The question was at which biaxial strain in the (0001) plane the density of Ti2AlC (P6_3/mmc) reached 4.142 g/cm³, within 0.010 g/cm³. It was answered with PBEsol calculations in the unnamed code. Runs were available for -2, -1, 0, +1 and +2 %, and only for these.

The first run, at 0 %, gave 4.108 g/cm³. It is known that stretching a crystal usually lowers its density. With the value too low, −2 % was chosen next and gave 4.237 g/cm³. The target lay between the results at −2 % and 0 %, so −1 %, between them, was run next. It gave 4.172 g/cm³. The closest result was 4.172 g/cm³, obtained with −1 %. No setting fell within the tolerance: the neighbouring settings −1 % and 0 % gave results on either side of 4.142 g/cm³, and a straight line between them reached it at about −0.5 %.